Finding a crystal with a given longitudinal speed of sound among crystals of space group P-43m

Which crystal has a longitudinal speed of sound of 4.2 km/s, within 0.2 km/s? There are 10 crystals of space group P-43m to choose from. We calculate the longitudinal speed of sound for one at a time, with PBE in CP2K. From earlier calculations, each candidate has a known volume per atom. The table gives them.

```
candidate  volume per atom (Å³)
Al4Sb3As                   28.6
Al4PN3                     12.8
SnC7                        8.1
Si3Sn5                     30.3
Mg4SnN4                    13.8
Al4P3N                     17.8
TiSi3Ge4                   23.2
Al3InSb4                   31.8
Si4Ge3C                    18.6
Si5Ge3                     21.6
```

To choose, we look at earlier results for crystals of space group P-43m. There, a lower longitudinal speed of sound mostly goes with a larger volume per atom.

1. For Al4Sb3As, the first candidate, we get 4.9 km/s.
2. This is too high. So we pick a crystal with a larger volume per atom: Al3InSb4, with 31.8 Å³. It gives 4.3 km/s.

This crystal is the one we were looking for.